### Picking one of the crystals of space group P3m1 by its maximum zone-centre phonon frequency without LO shift

Our question: which of 13 crystals of space group P3m1 has a maximum zone-centre phonon frequency without LO shift of 171.57 cm⁻¹, within 20.00 cm⁻¹? We calculate the maximum zone-centre phonon frequency without LO shift for one candidate at a time, with PBEsol in the unnamed plane-wave code. Earlier calculations give the bulk modulus of each candidate. They are listed below.

| candidate | bulk modulus (GPa) |
|---|---|
| Al2Ga4As3P3 | 77.1 |
| AlGaBiAs | 52.2 |
| SrZnCdAs2 | 56.5 |
| AlGa2In3P6 | 74.1 |
| AlGaIn4N6 | 150.0 |
| CuAgBr2 | 42.8 |
| ZrHfAsC | 168.3 |
| Zn2TeSe | 55.9 |
| TiMoGe | 155.8 |
| GeC | 185.7 |
| Si7GeC8 | 217.5 |
| Ga6PN5 | 156.4 |
| Zn2Hg2SeS3 | 64.0 |

In earlier results for crystals of space group P3m1, bulk modulus and maximum zone-centre phonon frequency without LO shift mostly rise together. So we pick candidates by their bulk modulus.

The first candidate is AlGa2In3P6. Its maximum zone-centre phonon frequency without LO shift comes out at 431.85 cm⁻¹. Above the target, so the next candidate should have a lower bulk modulus. AlGaBiAs, at 52.2 GPa, gives 341.33 cm⁻¹. Too high, so the next pick has a lower bulk modulus. That is CuAgBr2, at 42.8 GPa, and it comes out at 174.91 cm⁻¹. We have found the crystal we were looking for. The search is over.